Which of these 11 crystals of space group P6_3/mmc reaches a band gap of 0.948 eV within 0.100 eV? Running them in turn with HSE03 in VASP. Relaxation was done separately, with PBEsol.

Mean atomic mass is already known for every candidate. Listed below.

| candidate | mean atomic mass (u) |
|---|---|
| KBeSb | 57 |
| ScAgO2 | 46 |
| BaHCl | 58 |
| Na3P | 25 |
| CaHCl | 26 |
| MgO | 20 |
| GaCuO2 | 41 |
| CuScO2 | 35 |
| Hf4AlN3 | 98 |
| BaSnS3 | 70 |
| SrHCl | 41 |

Among crystals of space group P6_3/mmc, earlier results link a higher mean atomic mass to a smaller band gap in most cases. The choice follows this.

Began with MgO, which gives 4.730 eV. Over target, so higher mean atomic mass next. Candidate BaSnS3, mean atomic mass 70 u. Result: 1.025 eV. This is the crystal we were looking for. The search ends.